Screening crystals that contain cadmium to match a target Debye temperature

Which of 11 crystals that contain cadmium had a Debye temperature of 354.1 K, within 8.0 K? To find out, we calculated the Debye temperature of one candidate at a time, using PET-OMat-S in UPET.

Earlier calculations had given us the mean nearest-neighbour distance for each candidate. The table below lists them.

| candidate | structure | mean nearest-neighbour distance (Å) |
|---|---|---|
| HfCdSeO2 | P4/mmm | 2.344 |
| Cd2SnTe2Se | P-3m1 | 3.013 |
| Cd4HgTe5 | Imm2 | 2.871 |
| CdCuSe2 | R3m | 2.481 |
| Zn4CdTe4Se | Imm2 | 2.623 |
| Cd3Ge3B2C2 | P-6m2 | 2.217 |
| Be4CdSe5 | I-4m2 | 2.297 |
| CdNi2O4 | I4_1/a | 1.971 |
| CdPb2Te2Se | I4/mmm | 2.889 |
| Mg2Cd3TeSe4 | Cm | 2.653 |
| ZnCdAs4 | F222 | 2.533 |

Our choice was guided by earlier results for crystals that contain cadmium. In those, a larger mean nearest-neighbour distance had mostly come with a lower Debye temperature.

We began with Cd4HgTe5 and obtained a Debye temperature of 148.9 K.

This was too low, so next we chose a crystal with a smaller mean nearest-neighbour distance: CdNi2O4, whose mean nearest-neighbour distance is 1.971 Å. It gave 376.3 K.

The last value was too high, so we looked for a larger mean nearest-neighbour distance. With 2.297 Å, Be4CdSe5 fit, and it gave 355.6 K.

This crystal met the target of 354.1 K within the tolerance, so we stopped.